# Screening of films with (010) faces by ionisation energy

To find which of 12 films with (010) faces has an ionisation energy of 10.33 eV within 0.08 eV, calculations with HSE06 in the unnamed plane-wave code were carried out candidate by candidate. The geometries were taken from an earlier relaxation with r2SCAN. The candidates are listed below together with their band gap, as determined in earlier calculations.

```
candidate	crystal structure	film	band gap (eV)
Ba3IrO6(010)	C2/m	12.0 Å	1.7
In3BiS6(010)	P2_1/m	3.9 Å	2.8
Sc2InN3(010)	Immm	6.9 Å	2.3
CuPbAsO4(010)	P-1	11.4 Å	3.3
GaIn3P4(010)	Cm	10.2 Å	1.7
FeAsSe(010)	P2_1/c	5.8 Å	0.7
Ag2S3(010)	Fdd2	12.3 Å	2.4
InBiS2(010)	P2_1/m	11.1 Å	0.9
BaTiAg2S4(010)	I222	10.5 Å	1.7
LiCoF4(010)	P2_1/c	9.6 Å	3.7
Cu2GeS3(010)	Imm2	11.0 Å	0.8
Ga4CdBi4S(010)	R3m	4.4 Å	1.4
```

In the search, use was made of the tendency, seen in earlier results for films with (010) faces, of a larger band gap to go mostly with a higher ionisation energy.

For GaIn3P4(010), the first candidate, the calculation gave 5.64 eV. As the value fell short of the target, LiCoF4(010), whose band gap is larger at 3.7 eV, was calculated next and gave 10.33 eV. The target is met by LiCoF4(010), at 10.33 eV.